**Locating a crystal with a given minimum direct gap among films with (010) faces**

We have 13 films with (010) faces and want one with a minimum direct gap of 1.5 eV, give or take 0.1 eV. The minimum direct gap is obtained from LDA calculations in CP2K 2026.2, for one candidate after another. The mean nearest-neighbour distance of each candidate is known from earlier calculations and is listed below.

```
candidate	crystal structure	film	mean nearest-neighbour distance (Å)
SnSiO4(010)	Cmmm	16.1 Å	1.8279
Al2GaAs2P(010)	Imm2	11.9 Å	2.3718
Zn3Hg2SeS4(010)	Imm2	5.9 Å	2.3369
AlGa2N3(010)	Immm	6.2 Å	2.0400
GaIn2P3(010)	Imm2	6.1 Å	2.4266
GaIn2As3(010)	Imm2	12.6 Å	2.5038
TiO2(010)	Pbca	9.3 Å	1.8350
KClO3(010)	–	8 Å, O at the surface	1.7309
Sc2InN3(010)	Immm	6.8 Å	2.1994
Ge2TeS(010)	Cm	11.9 Å	2.5049
Al4Ga3In2N9(010)	–	14 Å, In at the surface	1.9114
AlB2N3(010)	Cm	6.6 Å	1.5189
CdSiN2(010)	Pna2_1	13.3 Å	1.8329
```

Earlier results for films with (010) faces show that those with a larger mean nearest-neighbour distance mostly have a smaller minimum direct gap. This guides the choice of the next candidate.

For the first candidate, AlB2N3(010), the calculation gives 2.3 eV.

The result lies above the target. We therefore move to KClO3(010), with a larger mean nearest-neighbour distance of 1.7309 Å, and obtain 4.8 eV.

The result for KClO3(010) runs against the guide and away from the target, which shows that the mean nearest-neighbour distance alone does not settle the matter. The search continues. To bring the value down, we pick Ge2TeS(010), whose mean nearest-neighbour distance of 2.5049 Å is larger. This yields 0.8 eV.

A linear estimate based on the last two results suggests a mean nearest-neighbour distance of about 2.3695 Å. We therefore calculate Al2GaAs2P(010), whose mean nearest-neighbour distance of 2.3718 Å is the nearest remaining, and find 1.6 eV.

So this crystal is the answer, matching 1.5 eV closely enough.